## Finding a crystal with a set bulk modulus among crystals of two elements

Among 11 crystals of two elements, we looked for a bulk modulus of 108.12 GPa to within 3.00 GPa, calculating one candidate at a time with PBEsol in SIESTA. Values of mean nearest-neighbour distance for all candidates were available from earlier calculations:

| candidate | mean nearest-neighbour distance (Å) |
|---|---|
| Na3Bi (P6_3/mmc) | 3.1678 |
| WSe3 (P-1) | 2.4063 |
| Li3Ag (Fm-3m) | 2.7362 |
| Si5Pb (P3m1) | 2.4058 |
| NaN3 (R-3m) | 1.5297 |
| NaGe3 (Cu3Au type) | 3.0133 |
| MgO (P4_2/mnm) | 1.9685 |
| Y2S3 (P-3m1) | 2.7027 |
| AlTe (rock salt) | 2.9110 |
| KSn2 (cubic Laves) | 3.3842 |
| ZrC (rock salt) | 2.3373 |

We used a trend from earlier results for crystals of two elements: those with a larger mean nearest-neighbour distance mostly have a lower bulk modulus.

1. For Y2S3, the first candidate, the result was 73.60 GPa.
2. The value was below the target. We moved to a smaller mean nearest-neighbour distance and took Si5Pb (2.4058 Å), which gave 70.61 GPa.
3. Si5Pb did not follow the rule of thumb: its result lay further from the target. The mean nearest-neighbour distance was not all that mattered, so we kept going. Since the result was too low, we chose MgO, with a smaller mean nearest-neighbour distance (1.9685 Å). Its result was 109.85 GPa.

This crystal met 108.12 GPa, which ended the search after three runs.